Which of 11 crystals that contain selenium has a mean nearest-neighbour distance of 2.679 Å, within 0.010 Å? The mean nearest-neighbour distance is calculated with rev-vdW-DF2 in VASP, one candidate at a time.

The candidates are listed below together with their known mean atomic mass.

```
candidate,structure,mean atomic mass (u)
Sb8Se9,R-3m,99.11
VSn2Se6,R-3,84.69
BeGeTeSe,P-6m2,72.05
GaInTeSe,Cm,97.78
Re2TeSe3,P3m1,122.82
Ba2Ge2Se3S3,C2/m,75.30
W4SeS7,P3m1,86.56
Sb2Se3,C2/m,96.09
VW2MoSe8,P2/m,95.53
Ga2SeS,Imm2,62.62
As4SeS,Pc,68.45
```

In earlier results for crystals that contain selenium, the mean atomic mass and the mean nearest-neighbour distance mostly rise together: a higher mean atomic mass is accompanied by a larger mean nearest-neighbour distance. The choice of candidates follows this trend. The search is begun with Ga2SeS, for which 2.387 Å is obtained. Since the result is too low, a higher mean atomic mass is required. The candidate Sb2Se3 (96.09 u) gives 2.678 Å. The target, 2.679 Å, is met by this crystal, which is therefore the one sought.